The question is at which strain along [11-20] under uniaxial stress the density of GeSnSe2 (R-3m) reaches 5.999 g/cm³, within 0.004 g/cm³. I answered it with PBEsol calculations in the unnamed code. We can run the calculations at 0, +1.2, +2.4 and +3.6 % and at no other setting.

The first run is at 0 % and gives 6.081 g/cm³. So far the value is too high. The next setting follows from the fact that stretching a crystal usually lowers its density, which points to +1.2 %. Its result is 6.050 g/cm³.

From the last two runs, a linear estimate lands at about +3.2 %. At +3.6 %, the closest setting available, the result is 5.997 g/cm³. That is within the tolerance, so the search stops here.